## Finding the right biaxial strain in the (111) plane for a chosen strain normal to the plane in PbS (rock salt)

The goal is a strain normal to the plane of 1.99 % for PbS (rock salt), give or take 0.20 %. The question is what biaxial strain in the (111) plane gets there. We use r2SCAN0 calculations in VASP to find out. Runs were possible at a fixed set of settings only. These were -2, -1, +1 and +2 %.

We start at -1 %. The result is 1.03 %.
It is known that a crystal that is stretched in a plane usually gets thinner across it. With the value too low, the search turns to -2 %. The result there is 1.86 %.
The target is reached, and the search ends after two runs.